Volume per atom of ZnSnO3 (R32) as a function of biaxial strain in the (0001) plane

This search determines the biaxial strain in the (0001) plane that gives ZnSnO3 (R32) a volume per atom of 11.712 Å³ within 0.030 Å³. Each run is a PBE calculation in VASP. Results can be obtained for -2.4, -1.2, 0, +1.2 and +2.4 %, and for no setting in between or beyond.

At +2.4 %, the first calculation gives 12.244 Å³.

The next run uses +1.2 % and gives 12.070 Å³. It was chosen because the value so far is too high and stretching a crystal usually gives it more volume.

A linear estimate based on the last two runs gives roughly -1.3 %. The next run uses -1.2 %, nearest to that, and yields 11.731 Å³.

This run is within the tolerance. No further settings are tried.

Runs described in this section are collected below in the order they were carried out.

| strain (%) | volume per atom (Å³) |
|---|---|
| 2.4 | 12.244 |
| 1.2 | 12.070 |
| -1.2 | 11.731 |